Calculations with MS-B86bl in VASP were run on one candidate at a time to find which of 10 crystals of two elements had a net spin moment per atom of 0.73 μB, within 0.06 μB.

The following values of density of states near the Fermi level, one per candidate, came from earlier calculations.

| candidate | DOS within 0.2 eV of the Fermi level (states/eV per atom) |
|---|---|
| Fe3Pt (Cu3Au type) | 1.04 |
| TaFe3 (Cu3Au type) | 0.62 |
| Fe3Mo (Cu3Au type) | 0.66 |
| CoSi (CsCl type) | 0.55 |
| NbFe3 (Cu3Au type) | 0.66 |
| AlFe3 (Fm-3m) | 1.05 |
| Ti3Cu4 (I4/mmm) | 0.40 |
| V2O3 (R-3c) | 0.35 |
| MnCo (CsCl type) | 0.74 |
| ZrCo (CsCl type) | 0.58 |

Candidates were picked using a trend seen in earlier results for crystals of two elements, where those with a higher density of states near the Fermi level mostly showed a larger net spin moment per atom.

Starting with CoSi, the result was 0.46 μB. Since the last result fell short of the target, TaFe3 was tried next, as its density of states near the Fermi level of 0.62 states/eV per atom was higher. It gave 0.71 μB. This crystal met the tolerance, and the search ended with it. In total, two runs were made.